Here we search for one setting. What strain along [110] under uniaxial stress brings the maximum zone-centre phonon frequency without LO shift of SiO2 (rutile) to 1029 cm⁻¹? We accept any result within 1 cm⁻¹. The runs use LAMMPS with rigid-ion Morse. Our choice is limited to -1.2, 0, +1.2 and +2.4 %. Any other setting is outside what we can compute.

We start at 0 %. The result is 1038 cm⁻¹. The result lies above the target. One run gives no direction, so we test +2.4 %. That gives 1029 cm⁻¹. That is within the tolerance, so the search ends.